Which share of S replaced by Se gives Na2S (antifluorite) the transverse speed of sound we want?

At which share of S replaced by Se does the transverse speed of sound of Na2S (antifluorite) reach 3.193 km/s, within 0.040 km/s? We answer this with PBEsol calculations in VASP. Keep in mind that runs exist for 0, 25, 50, 75 and 100 % only.

At 75 %, the first calculation gives 2.532 km/s.
Too low so far. Since one run says nothing about the direction, we add a run at 100 %. It gives 2.389 km/s.
Going this way made things worse. On the other side, at 50 %, the result is 2.697 km/s.
That moved toward the target, but not far enough. The next run is further on, at 0 %, and gives 3.167 km/s.
We are within the tolerance now, so the search stops here after four runs.